### Searching crystals that contain germanium for a given effective hole mass

Among 14 crystals that contain germanium, one is wanted with an effective hole mass of 5.15 mₑ, give or take 0.10 mₑ. The effective hole mass comes from PBE calculations in VASP, run for one candidate at a time. All calculations start from structures that had already been relaxed with PBEsol. Here are the candidates together with their minimum direct gap, as found in earlier calculations.

```
candidate         minimum direct gap (eV)
Ge5Te4S (Cm)                         0.46
Al4GeO8 (C2/m)                       3.91
Si3Ge7 (Imm2)                        0.85
Si3Ge (Cm)                           0.67
Si4GeC5 (I-4)                        2.08
Si7Ge (R3m)                          1.32
GeSnO4 (Cmmm)                        1.00
Si2GeSnO8 (Pm)                       2.37
Si2GeSnO8 (C2)                       3.42
ZrGeO3 (Pnma)                        2.22
Si4GeSn (Imm2)                       0.31
GeSb2O5 (Cmc2_1)                     2.33
HfSi4GeN8 (Pm)                       2.90
HfSiGe2O8 (Pm)                       1.88
```

For crystals that contain germanium, earlier results point to a simple pattern: the minimum direct gap and the effective hole mass tend to rise together. A larger minimum direct gap mostly means a larger effective hole mass, and the choice follows from that.

A first calculation for Si2GeSnO8 (Pm) yields an effective hole mass of 1.42 mₑ. To bring the value up, a crystal with a larger minimum direct gap is needed. Al4GeO8, with a minimum direct gap of 3.91 eV, gives 5.21 mₑ. So this is the crystal in question, and the search stops after two runs.